**Finding the volume per atom that gives TaC (rock salt) a chosen pressure**

We want the pressure of TaC (rock salt) to come to 9 GPa, give or take 1 GPa, by changing the volume per atom. Each run is a calculation with PBE+D3(BJ) in VASP. Only the following settings are available for runs: 10.711, 10.975, 11.045, 11.26 and 11.535 Å³.

Starting at 11.535 Å³, we find −15 GPa. Here a smaller volume means a higher pressure. With the value so far too low, that places the next run at 11.26 Å³, and the result there is −8 GPa. From a straight line through the last two points we estimate 10.592 Å³. The closest setting available is 10.711 Å³, giving 9 GPa. That is within the tolerance, and the search is complete.

The table below lists every run described above, in the order in which it was carried out.

| volume per atom (Å³) | pressure (GPa) |
|---|---|
| 11.535 | −15 |
| 11.26 | −8 |
| 10.711 | 9 |